## Search for a given effective electron mass in crystals that contain hafnium

One candidate at a time, AM05 runs in VASP 6.6.1 look for a crystal among 8 crystals that contain hafnium with an effective electron mass of 0.16 mₑ, within 0.02 mₑ. Relaxation of the structures was done earlier with PBE, not with the method used here.

Earlier calculations give the minimum direct gap of each candidate:

```
candidate            minimum direct gap (eV)
Zr2HfO6 (P-3m1)                        3.638
HfSi2O6 (C222)                         5.251
Hf4SeS7 (R3m)                          0.502
Zr2HfSiO8 (Pmm2)                       1.650
Hf2Sn3O10 (Cmmm)                       2.134
Hf2SiN4 (Cc)                           2.367
Hf3TiS8 (P-4m2)                        0.315
HfTi2Pb3O9 (P4/mmm)                    1.611
```

Since a larger minimum direct gap has mostly meant a larger effective electron mass for crystals that contain hafnium in earlier results, the next candidate is picked by its minimum direct gap. Starting with Hf2SiN4, the calculated effective electron mass is 1.43 mₑ. This is too high. The next candidate should have a smaller minimum direct gap. Hf3TiS8, at 0.315 eV, gives 0.17 mₑ. The result meets the target of 0.16 mₑ, which ends the search with this crystal.